Question: at which biaxial strain in the (0001) plane does the density of In2AsP (P3m1) reach 5.18 g/cm³, within 0.01 g/cm³? We answer it with calculations using GFN1-xTB in tblite. The available settings are -1, 0, +1 and +2 %. There are no runs at any other setting.

We start at 0 %. That gives 5.11 g/cm³.

Current value: too low. The physics says that stretching a crystal usually lowers its density, so the next setting is -1 %, and it yields 5.18 g/cm³. That is close enough to 5.18 g/cm³, within the tolerance, so the search ends after two runs.